The density of Ge3N4 (P31c) is to be brought to 5.236 g/cm³, within 0.010 g/cm³, by choosing the biaxial strain in the (0001) plane. Each run is a PET-OMat-S calculation in UPET. Calculations can only be run at the following settings: -2, -1, 0, +1 and +2 %.

Run 1 at -1 %: 5.159 g/cm³.

At present the value is too low. It is known that stretching a crystal usually lowers its density, so the search moves to -2 %. This gives 5.231 g/cm³.

The result agrees with the target of 5.236 g/cm³ within the tolerance, so no further runs are needed.